Among 8 crystals that contain silicon, we look for one with a band gap of 4.434 eV, within 0.200 eV, calculating each candidate separately with HSE06@PBE in GPAW. These calculations start from structures that had already been relaxed with PBEsol.

The table below lists the mean atomic mass of each candidate, which is already known.

| candidate | structure | mean atomic mass (u) |
|---|---|---|
| HfSiGeO6 | P2 | 41.7 |
| Hf3SiO8 | P-4m2 | 57.6 |
| HfSi5N8 | Pm | 30.8 |
| ZnSiN2 | P3m1 | 30.4 |
| Mg2SiO4 | Pbam | 20.1 |
| Hf2Si3C5 | P3m1 | 50.1 |
| Si3SeO8 | C2 | 24.3 |
| Hf2SiPbO8 | P3m1 | 60.0 |

For crystals that contain silicon, earlier results suggest that the mean atomic mass and the band gap tend to move in opposite directions. Candidates with a higher mean atomic mass are therefore expected to have a smaller band gap.

For Si3SeO8, the first candidate, the calculated band gap is 5.496 eV. Since the value is too high, we turn to HfSi5N8, with a higher mean atomic mass of 30.8 u. The result is 4.364 eV. This is the crystal that was sought, and no further candidates need to be checked.